Selecting crystals that contain aluminium by their band gap

We sought the crystal among 10 crystals that contain aluminium whose band gap is 3.88 eV, within 0.10 eV. The band gap was calculated for one candidate at a time with PBE in VASP. The table below lists the mean nearest-neighbour distance of each candidate, taken from earlier calculations.

<table>
<tr><th>candidate</th><th>structure</th><th>mean nearest-neighbour distance (Å)</th></tr>
<tr><td>Nb3AlPtMo3</td><td>R3</td><td>2.60</td></tr>
<tr><td>AlGa2N3</td><td>Cc</td><td>1.92</td></tr>
<tr><td>Al5Ni3Cu2</td><td>C2/m</td><td>2.43</td></tr>
<tr><td>Al8Cu2PtRh</td><td>C222</td><td>2.56</td></tr>
<tr><td>Al3BP4</td><td>Cm</td><td>2.19</td></tr>
<tr><td>TaAl2</td><td>P6/mmm</td><td>2.66</td></tr>
<tr><td>Li2AlGaO4</td><td>C222_1</td><td>1.83</td></tr>
<tr><td>Al6AsP5</td><td>Pmm2</td><td>2.39</td></tr>
<tr><td>LaScAl2O6</td><td>I-42m</td><td>1.99</td></tr>
<tr><td>Al2SeS</td><td>Pmn2_1</td><td>2.38</td></tr>
</table>

Among crystals that contain aluminium, a larger mean nearest-neighbour distance mostly goes with a smaller band gap, according to earlier results. We use this to guide the search.

The first candidate was Al2SeS, with a band gap of 1.77 eV. With the result below the target, we turned to AlGa2N3, whose mean nearest-neighbour distance of 1.92 Å is smaller. It yielded 2.32 eV. Since the value was below the target, we chose a crystal with a smaller mean nearest-neighbour distance. The choice was Li2AlGaO4, at 1.83 Å, which gave 3.84 eV. It is therefore the crystal that was looked for. The search required three runs.